Finding the pressure that gives KNbO3 (cubic perovskite) a chosen volume per atom

We want to find the pressure at which KNbO3 (cubic perovskite) has a volume per atom of 11.06 Å³, give or take 0.10 Å³. To get there we run PBE calculations in the unnamed code. The settings we can run are -2, -1, 0, 3, 7, 15, 30, 50, 75 and 100 GPa, and those are the only ones available to us.

The first run is at 75 GPa, and it gives 10.20 Å³.

The result is too low. It helps to recall that pressure lowers the volume per atom. Following that, we try 50 GPa, which gives 10.82 Å³.

That step went the right way but not far enough, so we go on to 30 GPa. It gives 11.48 Å³.

There is no setting left to try. Between 30 GPa and 50 GPa, which are neighbours, the result passes 11.06 Å³, but both runs fall outside the tolerance. We report 50 GPa as the closest, with 10.82 Å³, and note that a straight line between the two results gives about 42.7 GPa.

To keep track, this is the full list of runs, in the order they were done.

| pressure (GPa) | volume per atom (Å³) |
|---|---|
| 75 | 10.20 |
| 50 | 10.82 |
| 30 | 11.48 |